Here is the search for an electron affinity of 5.102 eV, within 0.050 eV, among 11 sheets that contain sulfur. The electron affinity was calculated for one candidate at a time, with LDA in VASP 6.6.1. For the geometries, I used structures that had been relaxed with PBE+D3(BJ) beforehand.

The table below gives the band gap for each candidate, taken from earlier calculations.

```
candidate	form	band gap (eV)
BiSbS3	single layer	0.677
As4Se3S3	2 layers	0.769
PtSnSe2S2	2 layers	0.677
InS	turned 180°, S over a hollow	1.175
WMoS4	single layer	1.795
Sn3Se2S4	2 layers	1.048
WS2	single layer	1.924
BiSbS2I2	2 layers	1.511
MoS2	single layer	1.793
ZrSn2S6	2 layers	0.751
NbBiSe2S2	single layer	0.246
```

For sheets that contain sulfur, previous results suggest that where the band gap is larger, the electron affinity is mostly smaller. I let that guide the search. The search began with Sn3Se2S4, giving 5.541 eV. With the result too high, I turned to BiSbS2I2, which has a larger band gap (1.511 eV), and obtained 4.875 eV. A linear estimate based on the last two runs points to a band gap of about 1.353 eV, so I took InS, whose band gap of 1.175 eV is the nearest remaining. It gave 5.075 eV. So this is the crystal in question, and the search ended after three runs.